Finding the number of layers at which PtPBr (P3m1) reaches a target minimum direct gap

For PtPBr (P3m1), which number of layers brings the minimum direct gap to 1.346 eV, within 0.050 eV? We calculate it with LDA, using VASP. The atoms sit where a prior PBE+D3(BJ) relaxation put them. The available runs are at 1, 2, 3 and 5 layers only.

The first run, at 1 layer, gives 2.052 eV. The first run used an end of the available range and gave a value above the target. Only settings on one side remain, so 2 layers is run next. It gives 1.568 eV. That step went the right way but not far enough, so we go on to 5 layers. It gives 1.105 eV. With the target between 2 layers and 5 layers, we pick 3 layers in the middle range and get 1.318 eV. That is inside the tolerance. No further runs are needed.